Calculations with rev-vdW-DF2, run in VASP 6.6.1, were set up to find the biaxial strain in the (0001) plane at which the density of Ga2Ge2Te5 (R3m) reached 6.138 g/cm³, give or take 0.007 g/cm³. Only a fixed set of settings was available for the simulations: -0.75, 0, +0.75 and +1.5 %.

The search began at +0.75 %, which gave 6.183 g/cm³. With the current value too high, the search drew on a basic fact: stretching a crystal usually lowers its density. Following it, the next run was made at +1.5 % and gave 6.142 g/cm³. This matched 6.138 g/cm³ closely enough, and the search was complete.